## Search over pressure for a wanted minimum direct gap in InP (zinc blende)

At which pressure does the minimum direct gap of InP (zinc blende) reach 0.83 eV, within 0.02 eV? Answered by WC calculations in GPAW 26.7.0. Only 0, 2, 4 and 6 GPa are available as settings.

First run at 0 GPa: 0.55 eV. Value too low at the extreme setting of the first run. That leaves settings on one side only. Next: 2 GPa, giving 0.70 eV.

The last two points, joined by a straight line, give about 3.7 GPa. Closest available is 4 GPa, giving 0.83 eV. 4 GPa meets the target: 0.83 eV, against 0.83 eV, after three runs.